### Finding the biaxial strain in the (001) plane that sets the mean nearest-neighbour distance of YGa3 (Cu3Au type)

For YGa3 (Cu3Au type), the biaxial strain in the (001) plane is changed until the mean nearest-neighbour distance is 2.92 Å, within 0.01 Å. All runs are done with PET-MAD-S 1.6 in UPET 0.3.1. Only the values -3, -2, -1 and 0 % can be sampled in the calculations.

We start at 0 %. The result is 3.01 Å. The value is too high at this point. We moved to -2 %, since stretching a crystal usually moves its atoms apart. The new value is 2.95 Å. From a straight line through the last two points, the target lies at about -3.0 %. The run at -3 % gives 2.92 Å. At -3 %, the value is 2.92 Å. This meets the target of 2.92 Å. The search took three runs.